The aim is to find the strain along [001] under uniaxial stress at which Si3Bi4O12 (I-43d) has a density of 6.80 g/cm³, to within 0.01 g/cm³. Calculations were performed with PBEsol using VASP 6.6.1. Calculations are available only at the following settings: -1.6, -0.8, 0, +0.8 and +1.6 %.

The search begins at −1.6 %, where the result is 6.88 g/cm³. As stretching a crystal usually lowers its density, and the value obtained so far was too high, the search continued with 0 %. The result was 6.80 g/cm³. The search therefore ends, having required two runs in total.